Target: a density of 13.3 g/cm³, within 0.3 g/cm³. Candidates: 8 crystals of space group P-6m2. Each is calculated in turn with PBE in CP2K 2026.2. Each candidate's mean atomic mass, known beforehand, is given below.

```json
[
  {"candidate": "V4ZnPbC2", "mean atomic mass (u)": 62.5},
  {"candidate": "ZnCdO2", "mean atomic mass (u)": 52.4},
  {"candidate": "PtIr", "mean atomic mass (u)": 193.7},
  {"candidate": "TaCrWC", "mean atomic mass (u)": 107.2},
  {"candidate": "ScTiInC", "mean atomic mass (u)": 54.9},
  {"candidate": "Zr2HfNbN4", "mean atomic mass (u)": 63.7},
  {"candidate": "Zr2TaC3", "mean atomic mass (u)": 66.6},
  {"candidate": "KSn2AsBr2", "mean atomic mass (u)": 85.2}
]
```

Earlier results for crystals of space group P-6m2 show that those with a higher mean atomic mass mostly have a higher density. This guides the choice of candidate.

The search starts with V4ZnPbC2, which gives 7.7 g/cm³.

The result falls short of the target, so a crystal with a higher mean atomic mass follows. TaCrWC, with 107.2 u, gives 13.5 g/cm³.

That matches 13.3 g/cm³ within the tolerance. The search stops after two runs.